The aim is to find which of 9 crystals of space group P6_3/mmc has a maximum zone-centre phonon frequency without LO shift of 695.05 cm⁻¹, within 20.00 cm⁻¹. The maximum zone-centre phonon frequency without LO shift is calculated for one candidate at a time with LDA in SIESTA.

The candidates and their volumes per atom, taken from earlier calculations, are as follows.

```
candidate  volume per atom (Å³)
Ir2Si                    13.344
Na3Bi                    28.876
MoSe2                    19.652
NaLiS2                   17.874
LiTaO2                    9.128
NbC                      12.809
CaInAs                   23.827
MoS2                     16.932
Nb2AlC                   14.115
```

For crystals of space group P6_3/mmc, a larger volume per atom has in earlier results usually been accompanied by a lower maximum zone-centre phonon frequency without LO shift. The next candidate was selected accordingly.

The first candidate is Nb2AlC, with a calculated maximum zone-centre phonon frequency without LO shift of 672.93 cm⁻¹.

This result is too low, so a crystal with a smaller volume per atom is taken next: Ir2Si, with 13.344 Å³. It gives 371.69 cm⁻¹.

For Ir2Si, the value departs from the target against the expected trend. This shows that other factors besides the volume per atom play a part. The search continues. To raise the result, a candidate with a smaller volume per atom is selected: LiTaO2 (9.128 Å³), giving 706.60 cm⁻¹.

This crystal is therefore the one sought.